The band gap of Sc2P3H3O9 (P6_3/m) is to be brought to 4.504 eV, within 0.005 eV, by adjusting the biaxial strain in the (0001) plane. All runs use LDA in CP2K. The crystal structures had been relaxed beforehand with PBE. The runs were restricted to -1.5, -0.75, 0, +0.75 and +1.5 %, and no other settings can be evaluated.

The search begins at -1.5 %, which gives 4.523 eV. An extreme setting was used for the first run, and the resulting value exceeded the target. The remaining settings all lie on one side of it. Of these, 0 % came next and gave 4.485 eV. A straight line through the last two runs reaches the target at about -0.75 %. The nearest available setting, -0.75 %, gives 4.507 eV. The target is thereby reached within the tolerance, which ends the search after a total of three runs.

The complete record of runs, in the order in which they were made, is as follows.

```
strain (%)  band gap (eV)
-1.5                4.523
0                   4.485
-0.75               4.507
```